## Biaxial strain in the (001) plane as a route to a target mean nearest-neighbour distance in Ga2In2Te3Se (Fmm2)

The question here is the biaxial strain in the (001) plane at which Ga2In2Te3Se (Fmm2) attains a mean nearest-neighbour distance of 2.707 Å, within 0.002 Å, and it is answered by calculations with LDA in VASP. Runs could be performed at -2.25, -1.5, -0.75 and 0 % and at no other settings.

A first calculation at -2.25 % gives 2.687 Å. Here the value was too low, and stretching a crystal usually moves its atoms apart. The next setting chosen on that basis was -0.75 %, giving 2.704 Å.

The last step went the right way but not far enough, so the next run is at 0 %, further on. It gives 2.712 Å. In the end, none of the available settings is suitable. The target of 2.707 Å sits between the results of -0.75 % and 0 %, neither of which is close enough. The best available is -0.75 %, at 2.704 Å, while linear interpolation points to about -0.47 %.